**The maximum gap near the Fermi level of point defects in crystals that contain manganese: a screening for a target value**

Out of 11 point defects in crystals that contain manganese, one is sought whose maximum gap near the Fermi level equals 0.243 eV within 0.040 eV. The maximum gap near the Fermi level is computed candidate by candidate with PBEsol in GPAW. For each candidate, earlier calculations provide the distance to the site's neighbours. They are summarised below.

```
candidate  crystal structure                      defect  mean distance to neighbours (Å)
MnSe                    R-3m  Te-doped, cell of 28 atoms                             2.80
KMnF3       cubic perovskite  Fe-doped, cell of 40 atoms                             2.06
MnGeO3                   R-3  Bi-doped, cell of 40 atoms                             2.29
Mn2SeS                  R-3m  Br-doped, cell of 28 atoms                             2.86
CsKMnH6                F-43m  Cr-doped, cell of 36 atoms                             1.70
Na6MnTe4              P6_3mc                    6.25% Sb                             2.59
MnS                     R-3m  Ag-doped, cell of 28 atoms                             2.64
MnGa2Se4                 I-4  Ag-doped, cell of 35 atoms                             2.58
RbMnF3      cubic perovskite  Cr-doped, cell of 40 atoms                             2.09
K2MnS2                  Ibam                    12.5% Ba                             3.36
MnF2                P4_2/mnm  Fe-doped, cell of 24 atoms                             2.08
```

Earlier work on point defects in crystals that contain manganese links the distance to the site's neighbours to the maximum gap near the Fermi level inversely. Where the distance to the site's neighbours is larger, the maximum gap near the Fermi level mostly falls. This guides the selection.

The calculation begins with Cr-doped RbMnF3 and yields 0.925 eV. The target lies below this value. The next crystal should have a larger distance to the site's neighbours, and Ag-doped MnS, at 2.64 Å, is chosen. Its result is 0.281 eV. The candidate Ag-doped MnS gives 0.281 eV and so meets the target of 0.243 eV. In all, two runs were made.